What biaxial strain in the (0001) plane gives MgZnO2 (P3m1) the wanted volume per atom

For MgZnO2 (P3m1) I look for the biaxial strain in the (0001) plane that brings the volume per atom to 11.628 Å³, give or take 0.020 Å³, using PBEsol in VASP. I can only run the calculations at -2, -1, 0, +1 and +2 %.

First run at 0 %: 11.863 Å³. The last result is too high, and stretching a crystal usually gives it more volume. I therefore chose -1 % as the next setting. Result: 11.755 Å³. From a straight line through the last two runs the target should lie at about -2.2 %. At -2 %, the closest I can use, I get 11.636 Å³. That is inside the tolerance, and I need no further runs.